Target for MgTe (wurtzite): a band gap of 2.461 eV, within 0.010 eV. I vary the biaxial strain in the (11-20) plane and calculate each setting with RPBE in Quantum ESPRESSO. The geometries come from an earlier relaxation with PBE. My calculations are restricted to 0, +0.8, +1.6 and +2.4 %, so the answer has to come from those runs.

At 0 % the first run gives 2.545 eV. Result of the first run too high, and that run used the extreme setting at its end of the range. So I can only move one way. +1.6 % gives 2.368 eV.

Drawing a straight line through the last two results, I expect the target near +0.76 %. I run the closest setting, +0.8 %, and get 2.464 eV. Close enough to 2.461 eV. I stop the search after three runs.